The goal was to find, among 11 crystals of space group R-3m that contain nitrogen, a crystal with a density of 6.956 g/cm³, give or take 0.200 g/cm³. Candidates were calculated one by one with r2SCAN in VASP.

Before the search, the mean atomic mass was on hand for all candidates:

| candidate | mean atomic mass (u) |
|---|---|
| Ti4VN5 | 31.24 |
| AlIn3N4 | 53.43 |
| ZnCN2 | 26.35 |
| Y2Sc3N5 | 38.27 |
| SrHfN2 | 73.53 |
| Zr2Mo2C3N | 53.05 |
| CaGeN2 | 35.18 |
| ZrHfN2 | 74.43 |
| YScN2 | 40.47 |
| Ti5C2N3 | 30.54 |
| NbAgN2 | 57.20 |

Previous calculations on crystals of space group R-3m that contain nitrogen had shown a tendency for the density to be higher when the mean atomic mass was higher. That tendency guided which candidate came next. The search began with ZrHfN2, which gave 10.482 g/cm³. Too high, and the search moved to a lower mean atomic mass, choosing Zr2Mo2C3N (53.05 u), which gave 7.623 g/cm³. With the result too high, the next pick was YScN2, whose mean atomic mass was lower at 40.47 u. It gave 5.150 g/cm³. Here the trail went cold. The wanted crystal, going by the results and the rule that had shaped the search, needed a mean atomic mass between 40.47 u and 53.05 u. Every candidate still waiting to be tried fell outside those bounds. Of all the crystals computed, Zr2Mo2C3N's value of 7.623 g/cm³ had been the closest.